To find which of 12 crystals of space group Cm reaches a mean nearest-neighbour distance of 2.5992 Å to within 0.0200 Å, candidates were calculated in turn using PET-OMAD-S as implemented in UPET. The candidates are listed below together with their known mean atomic masses.

```
candidate    mean atomic mass (u)
YScGa2N4                     41.2
Zn2Cd2Te3S                   96.3
W2Si3Ge                      87.4
HfTiC2                       62.6
LuAlGaInO6                   48.2
GaIn3As4                     89.2
YGa3N4                       44.3
Li3V3SeS5                    34.4
PdWSi                       106.1
Si4Ge3SnC2                   47.3
AlGaIn2As3P                  72.8
TiTaSiGe                     82.4
```

For crystals of space group Cm, earlier calculations indicate that the mean nearest-neighbour distance is mostly larger where the mean atomic mass is higher. The search made use of this.

For AlGaIn2As3P, the first crystal calculated, the mean nearest-neighbour distance is 2.4536 Å. Too low a value calls for a higher mean atomic mass, so W2Si3Ge, with 87.4 u, follows and gives 2.5989 Å. This crystal is therefore the one that was sought, and the search ended there.